Here the goal is a volume per atom of 18.2 Å³, to within 0.5 Å³, among 16 crystals of space group P2_1/c. I did the calculations one by one with PBE in VASP 6.6.1. The mean atomic mass is already known for every candidate, as listed below.

```json
[
  {"candidate": "HfSe2", "mean atomic mass (u)": 112.1},
  {"candidate": "CoSb2", "mean atomic mass (u)": 100.8},
  {"candidate": "La2Mn3Si2", "mean atomic mass (u)": 71.3},
  {"candidate": "Ba2As2O5", "mean atomic mass (u)": 56.1},
  {"candidate": "MgSiO3", "mean atomic mass (u)": 20.1},
  {"candidate": "LiCoF4", "mean atomic mass (u)": 23.6},
  {"candidate": "Ni2SiGe", "mean atomic mass (u)": 54.5},
  {"candidate": "Ag2Te", "mean atomic mass (u)": 114.4},
  {"candidate": "ZnCuS4", "mean atomic mass (u)": 42.9},
  {"candidate": "Na2CuGe2O6", "mean atomic mass (u)": 31.9},
  {"candidate": "VSiB3", "mean atomic mass (u)": 22.3},
  {"candidate": "Pd2SiGe", "mean atomic mass (u)": 78.4},
  {"candidate": "CoAgSb4", "mean atomic mass (u)": 109.0},
  {"candidate": "BaGa2CoPt", "mean atomic mass (u)": 106.2},
  {"candidate": "Pt2SiGe", "mean atomic mass (u)": 122.7},
  {"candidate": "SnPO3", "mean atomic mass (u)": 39.5}
]
```

Earlier results for crystals of space group P2_1/c suggest that the volume per atom is mostly larger when the mean atomic mass is higher. That guided my choice.

I started with Na2CuGe2O6, which gives 14.9 Å³. That is too low. The next candidate has a higher mean atomic mass. It is Ba2As2O5, at 56.1 u, and it gives 18.5 Å³. This crystal is the one I was searching for.